In this example we had 12 crystals of space group C2/m and wanted to find one with a shear modulus of 98 GPa, within 6 GPa. We calculated the shear modulus with PET-OMAD-S in UPET 0.3.1, one candidate at a time. The following table shows the volume per atom for each candidate, taken from earlier calculations.

```
candidate   volume per atom (Å³)
AlCuAg                     14.34
YSc4N5                     11.79
YInN2                      13.49
AlNi                       11.96
Ba3SrLi4P4                 23.99
SiGeSn2                    27.56
Rh4Ru3                     13.41
Ca6As2PI3                  29.37
Sc5GaN6                    10.87
Au3Pd2Ir                   15.57
Y2Sc2GaN5                  12.18
Hf6CN5                     11.51
```

Our choice was guided by earlier results for crystals of space group C2/m. In those, a larger volume per atom had mostly come with a lower shear modulus.

We started with YSc4N5. Its shear modulus was 149 GPa. This was too high, so next we chose a crystal with a larger volume per atom: Au3Pd2Ir, whose volume per atom is 15.57 Å³. It gave 54 GPa. A straight line through the last two results gave about 13.82 Å³ for the volume per atom we needed. The closest candidate still available was YInN2, at 13.49 Å³, and it gave 94 GPa. The value lay within the tolerance, so this crystal was the one, and the search was complete after three runs.